**Finding the share of Te replaced by S at which Bi4Sb2Te9 (single layer) reaches a target electron affinity**

To find the share of Te replaced by S that brings the electron affinity of Bi4Sb2Te9 (single layer) to 4.980 eV (tolerance 0.030 eV), we ran a series of PBEsol calculations in VASP. Within this study, runs can be made at 0, 33.3, 55.6, 77.8 and 100 % and at no other setting.

A first calculation at 77.8 % results in 5.044 eV. Being too high, the result alone does not indicate the way to go, so we tried 100 % next and obtained 5.293 eV. The last step went the wrong way, so the next run was made on the other side, at 33.3 %. It gives 4.615 eV. With the target bracketed by 33.3 % and 77.8 %, a run at the intermediate setting 55.6 % yields 4.880 eV. The search ended without a match. Although the target of 4.980 eV falls between the results for 55.6 % and 77.8 %, which are adjacent settings, both lie outside the tolerance. Of the two, 77.8 % comes closest (5.044 eV). A straight line between them reaches the target at roughly 69 %.

A full record of the runs, kept in the order of execution, is given in the table below.

\begin{tabular}{lr}
\hline
share replaced (\%) & electron affinity (eV) \\
\hline
77.8 & 5.044 \\
100 & 5.293 \\
33.3 & 4.615 \\
55.6 & 4.880 \\
\hline
\end{tabular}